**Finding a target Debye temperature among crystals that contain titanium**

Which of 13 crystals that contain titanium has a Debye temperature of 444.8 K, within 20.0 K? We calculate the Debye temperature with PBEsol in GPAW 26.7.0, one candidate at a time.

Earlier calculations give the mean nearest-neighbour distance of each candidate, as the following table lists.

```
candidate	mean nearest-neighbour distance (Å)
TiPtSi (half-Heusler)	2.5311
CaTiO3 (cubic perovskite)	2.0843
TiTaIrMo (F-43m)	2.7148
TiNbN2 (Pmm2)	2.1637
Ti2N2O (I4/mmm)	1.8820
TiSnS4 (I-4)	2.2893
ZrTiSi2N4O2 (P1)	1.7215
TiCO4 (F-43m)	1.4444
TiSiO4 (Cmmm)	1.8313
TiNb (CsCl type)	2.7910
Lu3TiH8 (Pm-3m)	1.9918
Ti3Zn (Cu3Au type)	2.7997
TiSi (Cmmm)	2.6190
```

To choose among the candidates, the search uses what earlier results show for crystals that contain titanium, namely that a larger mean nearest-neighbour distance mostly comes with a lower Debye temperature.

For TiSiO4, the first candidate, the calculated Debye temperature is 934.9 K. Too high, so we pick a crystal with a larger mean nearest-neighbour distance, namely TiNb at 2.7910 Å. It yields 150.9 K. The last two points, on a straight line, place the target near a mean nearest-neighbour distance of 2.4312 Å. We choose TiPtSi, whose mean nearest-neighbour distance of 2.5311 Å comes closest, and obtain 372.0 K. A straight line through the last two results puts the target at a mean nearest-neighbour distance of about 2.4455 Å. Among the crystals left, TiSnS4 comes nearest with 2.2893 Å, and it gives 198.8 K. TiSnS4 does not follow the rule of thumb: its result lies further from the target, so more than the mean nearest-neighbour distance matters. Since the value is too low, we choose Ti2N2O, with a smaller mean nearest-neighbour distance of 1.8820 Å. The calculation gives 500.4 K. From a straight line through the last two results, the target corresponds to a mean nearest-neighbour distance of about 1.9571 Å. Of the crystals left, Lu3TiH8 (1.9918 Å) fits best and returns 441.9 K. With this result, the search has found the crystal it needs.